We want the pressure at which ZrN (rock salt) has a lattice parameter a of 4.5138 Å, to within 0.0030 Å. To find it we run MS2 in GPAW 26.7.0 at several settings. Only 0, 2.5, 5 and 10 GPa are available as settings for a run.

At 0 GPa the result is 4.5661 Å. The current result is too high. It helps to recall that pressure usually shortens the lattice parameters. Following that, we moved to 2.5 GPa, with a result of 4.5521 Å. Drawing a straight line through the last two points puts the target near 9.3 GPa. So we go to 10 GPa, which gives 4.5132 Å. That meets the target: at 10 GPa the result is 4.5132 Å, after three runs in total.